The question here is at which strain along [1-100] under uniaxial stress the mean nearest-neighbour distance of ZnBeO2 (P3m1) reaches 1.7264 Å, to within 0.0004 Å. We answer it with PBE calculations in VASP 6.6.1. The calculations can only be run at the following settings: -1.5, -1, -0.5 and 0 %.

At 0 %, the starting point, the calculation yields 1.7326 Å. The result so far is too high. Since stretching a crystal usually moves its atoms apart, the next setting should lie on the side that corrects this, so we ran −1 %, which gave 1.7264 Å. That is close enough to the target of 1.7264 Å, and no further runs were needed. In total the search took two runs.